**A search over the pressure for a desired lattice parameter a in TiWO5 (Pmn2_1)**

At which pressure does the lattice parameter a of TiWO5 (Pmn2_1) come to 3.729 Å, within a tolerance of 0.003 Å? Calculations with r2SCAN, carried out in the unnamed code, are used to answer this. Runs were possible at 0, 5, 10 and 15 GPa only, and the discussion below is confined to these settings.

At 0 GPa, the initial calculation yields a value of 3.775 Å.

At 10 GPa, the calculation gives 3.728 Å. This setting was selected because the preceding value was too high and because pressure usually shortens the lattice parameters.

The result agrees with the target of 3.729 Å to within the tolerance, so no further runs are required.

An interpolation between the runs places the exact value of 3.729 Å at approximately 9.79 GPa.